# Screening elemental crystals by Drude plasma energy

Which of these 12 elemental crystals has a Drude plasma energy of 3.15 eV, give or take 0.30 eV? We work through them one by one with AM05 runs in Elk 10.4.9. Before these calculations, all structures had been relaxed with PBEsol.

For a start, here is the Fermi velocity of each candidate from earlier calculations.

| candidate | structure | mean Fermi velocity (×10⁵ m/s) |
|---|---|---|
| Cu | fcc | 10.86 |
| Ca | fcc | 3.69 |
| In | I4/mmm | 15.16 |
| Na | fcc | 10.57 |
| Sr | bcc | 2.86 |
| Nb | bcc | 5.71 |
| Ba | bcc | 3.66 |
| Au | fcc | 13.36 |
| Na | bcc | 10.55 |
| W | bcc | 8.23 |
| Mo | bcc | 8.06 |
| Ta | bcc | 6.13 |

For elemental crystals, past results show Fermi velocity and Drude plasma energy mostly rising together: a higher Fermi velocity, a higher Drude plasma energy. That steers the search. In goes first and gives 10.76 eV. The last result is above the target, so the search moves to a lower Fermi velocity. Ca, with 3.69 ×10⁵ m/s, gives 4.12 eV. Too high, so we chose Sr, with a lower Fermi velocity of 2.86 ×10⁵ m/s. It gives 2.54 eV. The linear estimate points to a Fermi velocity of about 3.18 ×10⁵ m/s. Closest among the rest is Ba, with 3.66 ×10⁵ m/s. Result: 3.05 eV. This one fits 3.15 eV within the tolerance, so the search ends here after four runs.